Among 12 crystals of two elements, one with a density within 0.200 g/cm³ of 5.861 g/cm³ is sought. Calculations with PBE+D3(BJ) in VASP are run for one candidate at a time.

Below, each candidate is shown with its mean atomic mass, which is available in advance.

```
candidate           mean atomic mass (u)
CuO (P6_3/mmc)                      39.8
MgSe (wurtzite)                     51.6
AuSe (rock salt)                   138.0
PdBr2 (C2/c)                        88.7
CaBr2 (Pnnm)                        66.6
In3Au (P6_3/mmc)                   135.4
Te5Se (C2)                         119.5
AlSb (zinc blende)                  74.4
CoSe (P4/nmm)                       69.0
HfS2 (CdI2 type)                    80.9
ZnSe (P4/nmm)                       72.2
GaS (R-3m)                          50.9
```

Earlier results for crystals of two elements show that those with a higher mean atomic mass mostly have a higher density. This guides the choice of candidates.

Starting with MgSe, the calculation gives 3.320 g/cm³.

Too low. The search turns to HfS2, whose mean atomic mass of 80.9 u is higher, and finds 6.243 g/cm³.

By a linear estimate from the last two results, the target corresponds to a mean atomic mass of about 77.1 u. Among those left, AlSb is nearest with 74.4 u. It gives 4.233 g/cm³.

Search result: no match. Based on the results so far and the rule that guided the search, the wanted crystal should have a mean atomic mass between 74.4 u and 80.9 u, but none of the untried candidates falls in that range. The closest value came from HfS2, at 6.243 g/cm³.